At which biaxial strain in its plane does ZrSeS (single layer) have a band gap of 1.561 eV, to within 0.020 eV? We address this with GLLB-SC calculations in GPAW. Before these calculations, all structures had been relaxed with PBEsol. Runs were possible only at the settings 0, +0.5, +1 and +2 %.

A first calculation at 0 % returns 1.463 eV. Since the first setting lies at one end of the range, a result that is too low leaves only one side open. The search moves to +1 %. This run gives 1.660 eV. A straight line through the last two runs reaches the target at about +0.50 %. The nearest available setting is +0.5 %. It gives 1.563 eV. This is close enough to the target value of 1.561 eV. The search therefore ends.

The runs described above are summarised here in the order in which they were performed.

```
strain (%)	band gap (eV)
0	1.463
1	1.660
0.5	1.563
```